Here it is shown how the thickness of a film with (110) faces can be found at which the ionisation energy of ZnBeO2 (I-42d) equals 7.667 eV to within 0.006 eV. Each run is a calculation with HSE06@PBE in GPAW 26.7.0. Before these calculations, the crystal structures had been relaxed with PBE. Calculations can be run only at the following settings: 4.6, 6.1, 7.6 and 9.1 Å.

First, the calculation is run at 7.6 Å, giving 7.691 eV. The result is too high, but with only one run it is not known which way the setting should be changed. A second run is therefore made at 9.1 Å, and 7.769 eV is obtained. The last step was in the wrong direction. For this reason the next calculation is made at 4.6 Å, on the other side, and 7.651 eV is found. The target is enclosed by the results at 4.6 Å and 7.6 Å. For this reason 6.1 Å, between them, is tried next. It gives 7.666 eV. The difference from the target, 7.667 eV, is now within the tolerance, so the search can be ended.